At which share of W replaced by Ta does the formation energy of HfWN2 (P-6) reach -1.2587 eV/atom, within 0.0200 eV/atom? To answer this I ran calculations with PBE in GPAW 26.7.0. The calculations can only be carried out at 0, 33.3, 66.7 and 100 %, so the answer is limited to these settings.

The starting point was 0 %, where the result was -0.8514 eV/atom.

With the extreme setting of the first run giving too high a result, every remaining candidate lay on a single side of it. Of these, 33.3 % was tried next, and the calculation returned -1.0109 eV/atom.

The last two runs, joined by a straight line, suggest about 85 %. At 100 %, the nearest setting available, the result was -1.2701 eV/atom.

With this result the target is met within the tolerance, after three runs.